Calculations with PBE in the unnamed plane-wave code are used to find the share of Zn replaced by Mg that brings the lattice parameter b of Zn6Al3GaO12 (Cm) to 3.187 Å, within 0.001 Å. Calculations can be done at 0, 16.7, 50, 83.3 and 100 % and at no other setting.

The first value, obtained at 100 %, is 3.193 Å. A value that is too high at the outermost setting leaves a single direction open. The search therefore continues with 50 % and obtains 3.187 Å. This is within the tolerance, and the search ends.